I search for the biaxial strain in the (010) plane that gives WMoO6 (Pmn2_1) a volume per atom of 12.722 Å³ (tolerance 0.008 Å³), calculating with rev-vdW-DF2 in VASP 6.6.1. I can only run the calculations at -1, 0, +1 and +2 %.

First run at 0 %: 12.737 Å³. The value so far is too high. Since stretching a crystal usually gives it more volume, I moved to -1 %, which gives 12.697 Å³. I end the search without a match. 12.722 Å³ lies between the results for -1 % and 0 %, which are neighbours, yet both miss by more than the tolerance. 0 % comes nearest with 12.737 Å³. Interpolating linearly between them, I would expect 12.722 Å³ at about -0.4 %.